Using PBE in VASP, runs on Fe8Co7Ni (P4/mmm) are made at several values of biaxial strain in the (001) plane until the mean nearest-neighbour distance comes to 2.453 Å, within 0.001 Å. Only the settings -3, -2, -1 and 0 % were available for the calculations.

The initial run at 0 % returned 2.461 Å.

The present result is too high, and because stretching a crystal usually moves its atoms apart, the appropriate side of the range is clear. The next run, at -2 %, returned 2.453 Å.

The target is thus met within the tolerance, and the search concludes.